# Finding a suitable net spin moment per atom among crystals that contain iron

The aim is to find, among 14 crystals that contain iron, a crystal whose net spin moment per atom is 1.138 μB to within 0.060 μB. Candidates were calculated one after another using RPBE in GPAW. Structural relaxation was carried out beforehand with PBEsol, and the resulting structures were used without further change. The density of states near the Fermi level of each candidate is known from earlier calculations and is listed in the table below.

```
candidate	DOS within 0.2 eV of the Fermi level (states/eV per atom)
FeNiPdPt (Pmmm)	0.812
ScFe2BiO6 (R3)	0.504
LaFeO3 (cubic perovskite)	0.482
FeBiS3 (R3m)	0.623
FeCoNiPd (Pmmm)	0.668
AlFePtRh (Pmmm)	0.716
FeNi (R-3m)	0.865
CrFeTe2 (P-3m1)	0.447
La2AlFeO6 (Fm-3m)	0.462
ScTaFeRu (P4mm)	0.354
Fe3Sn (Fm-3m)	0.825
FeBiSe3 (R3m)	0.685
FeGe (P6/mmm)	0.721
Fe2Co3Pt3 (R-3m)	0.942
```

Among crystals that contain iron, a higher density of states near the Fermi level has in earlier results mostly gone together with a larger net spin moment per atom, and the search makes use of this.

The first candidate is ScFe2BiO6, whose net spin moment per atom comes out as 0.600 μB.

The value lies below the target. FeBiSe3, whose density of states near the Fermi level is higher at 0.685 states/eV per atom, is therefore calculated next and gives 0.582 μB.

The result for FeBiSe3 does not follow the expected trend and moves away from the target. The density of states near the Fermi level is therefore only a partial guide, and further candidates are considered. To raise the result, a candidate with a higher density of states near the Fermi level is needed. Fe3Sn, at 0.825 states/eV per atom, gives 1.552 μB.

Linear estimate from the last two results: a density of states near the Fermi level of about 0.765 states/eV per atom. The closest remaining candidate is FeGe, at 0.721 states/eV per atom. It gives 0.656 μB.

The last two results define a straight line. It reaches the target at a density of states near the Fermi level of about 0.777 states/eV per atom. Among those left, FeNiPdPt is closest, at 0.812 states/eV per atom, and gives 1.166 μB.

Since the value is within the tolerance, this crystal is identified as the one sought, and no further candidates need to be examined.